Picking one of the crystals that contain silicon by its effective electron mass

Among 9 crystals that contain silicon, we want one whose effective electron mass is 0.17 mₑ, within 0.01 mₑ. The effective electron mass comes from PBE+D3 calculations in CP2K, one crystal at a time. Before these calculations, the structures were relaxed with a different method, r2SCAN.

Earlier calculations provide one more number per candidate, the band gap. See the table.

\begin{tabular}{lrr}
\hline
candidate & structure & band gap (eV) \\
\hline
CdSiGeSnO7 & P1 & 2.42 \\
Si3SnO8 & P2 & 3.75 \\
SnSiO4 & Pnc2 & 2.51 \\
Zn2SiSnN4 & Pc & 1.72 \\
K2SiF6 & Fm-3m & 7.71 \\
SiSn3O8 & P2 & 1.65 \\
CdSi2SnO7 & C2 & 2.90 \\
SiGeO4 & P2\_1/c & 2.98 \\
Zn4SiGeSn2N8 & P1 & 1.43 \\
\hline
\end{tabular}

For crystals that contain silicon, earlier results show that a larger band gap mostly goes with a larger effective electron mass. We use this to pick the next candidate.

1. The first candidate is CdSi2SnO7. The calculation gives 0.37 mₑ.
2. This is too high. So we pick a crystal with a smaller band gap: Zn4SiGeSn2N8, with 1.43 eV. It gives 0.17 mₑ.

This value is close enough to 0.17 mₑ. We have found our crystal.